Wanted is the strain along [001] under uniaxial stress at which the volume per atom of ZrMo3Te8 (Pm) comes to 27.421 Å³, give or take 0.030 Å³. The answer comes from calculations with rVV10 in the unnamed code. Runs are possible only at -1.2, 0, +1.2 and +2.4 %.

The first run is at 0 % and gives 27.243 Å³.

So far the value is too low. It is known that stretching a crystal usually gives it more volume. This points to +1.2 % as the next setting. The result is 27.403 Å³. The result is close enough to the target. No further runs are needed.